## Picking one of the crystals with the Heusler structure by its shear modulus

The search covers 8 crystals with the Heusler structure, looking for a shear modulus of 35.4 GPa within 3.0 GPa. I calculated the shear modulus for one candidate at a time, with MACE-MPA-0 in MACE.

Here is the mean nearest-neighbour distance of each candidate, taken from earlier calculations:

| candidate | mean nearest-neighbour distance (Å) |
|---|---|
| CoRu2Sn | 2.668 |
| LiAl2Co | 2.527 |
| Li2TmIn | 2.947 |
| TbZn2Ga | 2.877 |
| ZrGaCo2 | 2.621 |
| Al2NiRu | 2.550 |
| LiTaRu2 | 2.653 |
| Li2LaCd | 3.124 |

For crystals with the Heusler structure, earlier results suggest a trend: the mean nearest-neighbour distance and the shear modulus tend to move in opposite directions, so those with a larger mean nearest-neighbour distance mostly have a lower shear modulus. This guides which one to pick.

For the first run I took Al2NiRu, and the result is 90.5 GPa.

Too high, so the next choice is a crystal whose mean nearest-neighbour distance is larger. That is TbZn2Ga, at 2.877 Å, and it comes out at 4.9 GPa.

The value is too low. Going to a smaller mean nearest-neighbour distance leads to CoRu2Sn at 2.668 Å, which gives 74.4 GPa.

So the search ends here with no hit. It is worth seeing how that conclusion is reached. The results and the guiding rule together say the wanted crystal should have a mean nearest-neighbour distance between 2.668 Å and 2.877 Å, and when I checked the candidates we had not run yet, none of them fell between those values. The closest result was TbZn2Ga's, at 4.9 GPa.